**Searching among films that contain silicon for a crystal with a set work function**

Using PBE in VASP 6.6.1, I calculate the work function of 11 films that contain silicon one at a time until one reaches 4.917 eV within 0.050 eV.

Earlier calculations provide the mean nearest-neighbour distance for all candidates, as follows.

```
candidate        crystal structure                    film  mean nearest-neighbour distance (Å)
HfSi(11-20)              NiAs type                  13.1 Å                                 2.67
Ni2RuSi6(100)               I4/mmm                   3.9 Å                                 2.33
TiMoSi2(100)                     –  8 Å, Ti at the surface                                 2.45
IrSi(100)                     Pnma                  11.1 Å                                 2.40
Co2NiSi6(10-10)              P-3m1                   9.8 Å                                 2.30
PtIrSi2(010)                P2_1/m                   7.2 Å                                 2.36
TiSi(010)                        –  8 Å, Ti at the surface                                 2.63
TiNiSi(001)                 P4/nmm                  12.4 Å                                 2.45
CoIrSi2(100)                  P2_1                   9.2 Å                                 2.32
W3Mo2Si10(001)                Fmmm                  11.4 Å                                 2.55
ScNbSi2(110)                Pmn2_1                   9.8 Å                                 2.54
```

For films that contain silicon, earlier results link a larger mean nearest-neighbour distance to a lower value of work function in most cases. I pick candidates with this in mind.

For ScNbSi2(110), the first candidate, the work function comes out as 4.047 eV.

That is too low, so I take a crystal with a smaller mean nearest-neighbour distance next: CoIrSi2(100), whose mean nearest-neighbour distance is 2.32 Å. It gives 4.792 eV.

The result is below the target. Next is Co2NiSi6(10-10), with a smaller mean nearest-neighbour distance of 2.30 Å, which gives 4.934 eV.

With this crystal the search is complete after three runs.